This section searches 11 films with (001) faces for an ionisation energy of 6.703 eV, with a tolerance of 0.100 eV. Each candidate is calculated in turn with r2SCAN using VASP. The table below lists the band gap of every candidate, taken from earlier calculations.

```
candidate       crystal structure                     film  band gap (eV)
Sc2AlN3(001)               I4/mmm                   13.1 Å          0.523
LuAgSe2(001)           P2_12_12_1                    6.7 Å          2.706
Li2SO4(001)                P2_1/c                    7.9 Å          6.594
NaCl(001)               rock salt                   14.0 Å          5.975
PbF2(001)                P4_12_12                   12.1 Å          4.712
ThGeO4(001)                I4_1/a                   11.5 Å          4.498
SrSnTe2(001)                    –  13 Å, Sn at the surface          0.950
Y2HfO5(001)                  Cmcm                    5.4 Å          3.013
Na4ZnCdS4(001)               I222                   21.8 Å          2.715
PbSe(001)               rock salt                    6.2 Å          1.683
SiSn(001)                    Pmma          6.1 Å, H-capped          1.247
```

Within films with (001) faces, earlier results link a larger band gap to a higher ionisation energy in most cases. The candidates are chosen accordingly. The calculation for Na4ZnCdS4(001), taken first, yields 5.047 eV. The result lies below the target. The search therefore moves to PbF2(001), whose band gap is larger at 4.712 eV, and obtains 6.749 eV. This is the crystal that was looked for, and the search ends.